At which biaxial strain in the (010) plane does Ga2O3 (C2/m) reach a band gap of 2.328 eV, within 0.020 eV? We determine this by PBEsol calculations with VASP 6.6.1. The runs can only be carried out at the following settings: -1.5, -0.75, 0, +0.75 and +1.5 %.

Run 1 is made at 0 %. Result: 2.207 eV. The value is below the target. A single run does not show the direction, so we try +0.75 % next and obtain 2.117 eV.

A straight line through the two latest points gives about −1.01 %. We run the nearest available setting, −0.75 %, and get 2.289 eV. The last change helped but did not go far enough. Going on to −1.5 % gives 2.337 eV. This lies within the tolerance around the target of 2.328 eV, so the search ends after four runs.